**Exercise: finding a target density of states near the Fermi level among sheets that contain selenium**

The task is to find, among 10 sheets that contain selenium, one with a density of states near the Fermi level of 0.384 states/eV per atom within 0.009 states/eV per atom. Candidates are calculated one after another using vdW-DF-C09 in SIESTA 5.4.2. The table below lists the mean nearest-neighbour distance of every candidate, taken from earlier calculations.

| candidate | form | mean nearest-neighbour distance (Å) |
|---|---|---|
| GaSbTeSe2 | single layer | 2.7213 |
| TiWSe4 | single layer | 2.5545 |
| TaSeS | 4 layers | 2.5143 |
| ReSeS | single layer | 2.4371 |
| ZrTeSe | 3 layers | 2.7552 |
| Mo3SnSe8 | single layer | 2.6006 |
| ZrWSe4 | single layer | 2.5997 |
| VWSe4 | single layer | 2.5193 |
| HfWSe4 | single layer | 2.5959 |
| TaSnSe4 | 2 layers | 2.6120 |

Among sheets that contain selenium, a larger mean nearest-neighbour distance has mostly gone with a lower density of states near the Fermi level in earlier results. This helps us decide which candidate to try.

1. The first candidate is HfWSe4, whose density of states near the Fermi level comes out at 0.509 states/eV per atom.
2. The result is above the target, so we move to a crystal with a larger mean nearest-neighbour distance. We choose GaSbTeSe2 (2.7213 Å), which gives 0.306 states/eV per atom.
3. The value lies below the target, and the next choice is therefore TaSnSe4, with a smaller mean nearest-neighbour distance of 2.6120 Å. Its result is 0.412 states/eV per atom.

After three runs, the search stops without a match. Judging by the results so far and the rule that guided the search, the crystal we want should have a mean nearest-neighbour distance between 2.6120 Å and 2.7213 Å, but none of the untried candidates falls in that range. The closest result was that of TaSnSe4, at 0.412 states/eV per atom.